Here the task is to find, among 12 crystals that contain aluminium, a crystal with a band gap of 1.62 eV, within 0.09 eV. The band gap is calculated in Quantum ESPRESSO with LDA, candidate by candidate. All structures used here had first been relaxed with PBEsol.

The search can draw on the mean atomic mass of each candidate, already known and given in the table below.

```
candidate,mean atomic mass (u)
AlCuO2 (P6_3/mmc),30.6
AlGa5N6 (Cm),38.3
TiAlCoCu (P4mm),49.3
ScAlN2 (Pmc2_1),25.0
AlFePtRh (Pmmm),95.2
AlInO3 (Cm),38.0
Ga3AlN4 (P-43m),36.5
AlIn3N4 (R3m),53.4
Al2Co3Cu3 (Amm2),52.7
TiAlAg6 (Pmm2),90.3
Al2GaSbP2 (P3m1),51.2
AlIn2AsP2 (I-4m2),65.6
```

For crystals that contain aluminium, previous results indicate that the band gap is mostly smaller where the mean atomic mass is higher. The search uses this to select candidates. The calculation for the first candidate, AlFePtRh, yields 0.00 eV. To raise the value, a crystal with a lower mean atomic mass is needed. AlIn3N4, with 53.4 u, gives 0.16 eV. This is too low, so a crystal with a lower mean atomic mass comes next: ScAlN2, with a mean atomic mass of 25.0 u. It gives 1.61 eV. It is thus the crystal that was looked for.